A wanted substitution energy sought among nitrogen-doped crystals that contain carbon

Calculations with PBE in the unnamed plane-wave code are made for one candidate at a time, to find which of 13 nitrogen-doped crystals that contain carbon has a substitution energy of -1.191 eV within 0.100 eV.

Values of the change in volume per atom, obtained in earlier calculations, are given for each candidate in the following table.

```json
[
  {"candidate": "Al2CS", "crystal structure": "R3m", "defect": "N-doped, −3.6% biaxial strain in the (0001) plane, cell of 28 atoms", "change in volume (%)": -0.75},
  {"candidate": "Ti3NbAl2C2", "crystal structure": "P3m1", "defect": "N-doped, cell of 32 atoms", "change in volume (%)": -0.57},
  {"candidate": "Si2GeSnC2", "crystal structure": "P3m1", "defect": "N-doped, cell of 36 atoms", "change in volume (%)": 0.21},
  {"candidate": "Hf2W2C3", "crystal structure": "R-3m", "defect": "N-doped, cell of 28 atoms", "change in volume (%)": -0.19},
  {"candidate": "VSi3C4", "crystal structure": "P3m1", "defect": "N-doped, cell of 32 atoms", "change in volume (%)": -0.72},
  {"candidate": "HfTa2Nb2C5", "crystal structure": "R3m", "defect": "N-doped, cell of 30 atoms", "change in volume (%)": -0.11},
  {"candidate": "HfC", "crystal structure": "P6_3mc", "defect": "N-doped, cell of 32 atoms", "change in volume (%)": -0.73},
  {"candidate": "TiSiC2", "crystal structure": "Cm", "defect": "N-doped, cell of 40 atoms", "change in volume (%)": -0.51},
  {"candidate": "ZrTa6C7", "crystal structure": "R-3m", "defect": "N-doped, cell of 42 atoms", "change in volume (%)": -0.22},
  {"candidate": "HfTa3C4", "crystal structure": "R-3m", "defect": "N-doped, +3% biaxial strain in the (111) plane, cell of 32 atoms", "change in volume (%)": -0.06},
  {"candidate": "SnGeSiC", "crystal structure": "R3m", "defect": "N-doped, cell of 28 atoms", "change in volume (%)": 0.55},
  {"candidate": "Si2GeC", "crystal structure": "P6_3mc", "defect": "N-doped, cell of 32 atoms", "change in volume (%)": 0.77},
  {"candidate": "Si3GeSn2C4", "crystal structure": "P3m1", "defect": "N-doped, cell of 40 atoms", "change in volume (%)": 0.27}
]
```

Earlier results for nitrogen-doped crystals that contain carbon show that a larger change in volume per atom mostly goes with a higher substitution energy. This is used to guide the choice.

1. The first candidate is N-doped HfC, for which a substitution energy of -2.351 eV is obtained.
2. This is too low, so a crystal with a larger change in volume per atom is taken next: N-doped HfTa3C4, with -0.06 %. It gives -1.038 eV.
3. Linear estimation from the last two results gives a change in volume per atom of about -0.14 %. The nearest remaining candidate, N-doped HfTa2Nb2C5 (-0.11 %), is calculated and gives -0.800 eV.
4. The result for N-doped HfTa2Nb2C5 moved away from the target, against the rule of thumb, so the change in volume per atom is not all that counts. The search is continued. Since the target has been exceeded, N-doped ZrTa6C7 is chosen for its smaller change in volume per atom of -0.22 %, and it gives -1.190 eV.

The target value of -1.191 eV is reached with this crystal, after four runs in total.